# AlGa5As3P3 (Pm): reaching a target band gap by varying the biaxial strain in the (010) plane

Question: at which biaxial strain in the (010) plane does the band gap of AlGa5As3P3 (Pm) reach 0.753 eV, within 0.030 eV? Calculations with PBE in VASP 6.6.1 answer it. Runs are available only at 0, +1.2, +2.4 and +3.6 %.

Starting at +3.6 % gives 0.299 eV. The first run sat at an extreme setting and came out too low. That leaves settings on one side only. +2.4 % is next. It gives 0.524 eV.

A straight line through the last two runs reaches the target at about +1.2 %. The nearest setting available is +1.2 %. It gives 0.747 eV. That is close enough to 0.753 eV. Search done after three runs.

For reference, the table repeats all runs in the order they were carried out.

```json
[
  {"strain (%)": 3.6, "band gap (eV)": 0.299},
  {"strain (%)": 2.4, "band gap (eV)": 0.524},
  {"strain (%)": 1.2, "band gap (eV)": 0.747}
]
```